Screening crystals of four elements for a crystal with a given maximum zone-centre phonon frequency without LO shift

The aim is to find which of 12 crystals of four elements has a maximum zone-centre phonon frequency without LO shift of 638 cm⁻¹ within 20 cm⁻¹. Calculations with SevenNet-l3i5 in SevenNet treat the candidates one after the other.

We list the volume per atom of all candidates, taken from earlier calculations, in the table below.

| candidate | structure | volume per atom (Å³) |
|---|---|---|
| Ta2Al8NiCu | P4/mmm | 18.387 |
| TaAuPb2O6 | Fm-3m | 14.384 |
| NaNb2BiO6 | Fm-3m | 13.336 |
| Zr4Ti4Ag3Au | I4mm | 19.397 |
| HfTaNbC3 | I4mm | 11.758 |
| GaBSbAs | R3m | 20.756 |
| Ta3Co3SiGe2 | P-6 | 13.980 |
| ZrHfSiC | R3m | 16.024 |
| Na2TaNbO6 | P4/mmm | 12.761 |
| Na2LiCuSe2 | P-6m2 | 20.267 |
| K2OsBrCl5 | I4mm | 28.737 |
| HfTi4CrN6 | P3m1 | 9.810 |

The choice of candidates follows a trend seen in earlier results for crystals of four elements. In these, a larger volume per atom usually comes with a lower maximum zone-centre phonon frequency without LO shift.

We start with Ta3Co3SiGe2 and obtain a maximum zone-centre phonon frequency without LO shift of 381 cm⁻¹.

This is too low, so we turn to a crystal with a smaller volume per atom: HfTi4CrN6, with a volume per atom of 9.810 Å³, gives 632 cm⁻¹.

The value matches the target of 638 cm⁻¹ within the tolerance, so this crystal ends the search after two runs.